### Search across crystals of space group P6/mmm for a given lattice parameter c

The aim is to find, among 10 crystals of space group P6/mmm, one with a lattice parameter c of 3.8523 Å within 0.0200 Å. Candidates are calculated one by one using optB88-vdW in VASP. The candidates, with their known values of mean atomic mass, are as follows.

```
candidate,mean atomic mass (u)
KMg9Co2,31
LaB2,54
CoSn,89
LaNi5,72
KGa9Co2,65
BaAu2,177
KAl9Co2,33
Ti,48
LaPt5,186
KIn9Co2,99
```

The search draws on a trend seen in earlier results for crystals of space group P6/mmm, where a higher mean atomic mass mostly comes with a larger lattice parameter c.

1. For the first candidate, Ti, the result is 2.8163 Å.
2. As the value falls short of the target, a crystal with a higher mean atomic mass is chosen next. This is BaAu2, at 177 u, and the result is 4.1239 Å.
3. Since the value is too high, KIn9Co2 is tried next because of its lower mean atomic mass of 99 u. Its result is 4.2719 Å.
4. The result for KIn9Co2 moved away from the target, contrary to the rule of thumb, so the mean atomic mass does not determine the outcome on its own. The search continues. As the value exceeds the target, a crystal with a lower mean atomic mass is chosen next. This is KGa9Co2, at 65 u, and the result is 3.8641 Å.

The value is close enough to 3.8523 Å, so this is the crystal required.